Question: which of 10 crystals that contain copper has a maximum zone-centre phonon frequency without LO shift of 3435 cm⁻¹, within 10 cm⁻¹? The maximum zone-centre phonon frequency without LO shift is calculated with PBEsol in the unnamed code, one candidate at a time. Earlier calculations already provide the mean nearest-neighbour distances of the candidates, shown here:

```
candidate       structure  mean nearest-neighbour distance (Å)
BaCuTe2            P4/nmm                                 2.79
Ti2AlCu              P4mm                                 2.64
NaCuH2O2               C2                                 1.35
InCuAu       half-Heusler                                 2.67
MgCu2SiSe3S            Cm                                 2.27
AlCuW                Imma                                 2.53
TiCuAgRu            I-4m2                                 2.55
TaAl3Cu2             P4mm                                 2.62
AlCuS2           P6_3/mmc                                 2.19
AlCuPt2              P3m1                                 2.56
```

For crystals that contain copper, earlier results suggest that the maximum zone-centre phonon frequency without LO shift is mostly lower where the mean nearest-neighbour distance is larger, so the choice follows the mean nearest-neighbour distance. The search starts with TaAl3Cu2, which gives 304 cm⁻¹. Since the result falls short of the target, the next candidate is chosen with a smaller mean nearest-neighbour distance. This is AlCuS2, with a mean nearest-neighbour distance of 2.19 Å, and its calculation yields 499 cm⁻¹. To go up, the next choice is NaCuH2O2, whose mean nearest-neighbour distance of 1.35 Å is smaller. It gives 3433 cm⁻¹. This is the crystal that was wanted, and the search ends.